The target was a minimum direct gap of 3.341 eV, with a tolerance of 0.100 eV, and the candidates were 8 crystals of three elements. Each run used HSE06@PBE in GPAW and covered a single candidate. All crystal structures had been relaxed beforehand with PBEsol. The table below listed the candidates with their mean atomic mass, which was known before the search began.

| candidate | structure | mean atomic mass (u) |
|---|---|---|
| NaGaO2 | P6_3/mmc | 31.18 |
| Zn3Se2S | P3m1 | 64.36 |
| LiLuO2 | R-3m | 53.48 |
| Cd2PI | P3m1 | 95.67 |
| MgSnN2 | Pna2_1 | 42.76 |
| K4BeP2 | R-3m | 32.48 |
| HfSnO3 | I4/m | 69.04 |
| AlGa3Sb4 | P3m1 | 90.40 |

Earlier data on crystals of three elements showed a higher mean atomic mass mostly paired with a smaller minimum direct gap. The next candidate was chosen with this in mind.

We began with Cd2PI and obtained 0.854 eV. Since the value was below the target, the search moved to a lower mean atomic mass with LiLuO2, at 53.48 u, which gave 4.942 eV. Drawing a straight line through the last two results, we estimated that the target lay at a mean atomic mass of about 70.00 u. The closest remaining candidate was HfSnO3 (69.04 u), which gave 2.413 eV. From the last two results, a linear estimate gave a mean atomic mass of about 63.33 u. Of those not yet calculated, Zn3Se2S was nearest at 64.36 u. It gave 2.487 eV. The search was closed after four runs. Based on what had been computed and on the rule that steered the choice of candidates, a mean atomic mass between 53.48 u and 64.36 u was expected for the wanted crystal. No untried candidate fell between those bounds. The result nearest to the goal was 2.487 eV, obtained for Zn3Se2S.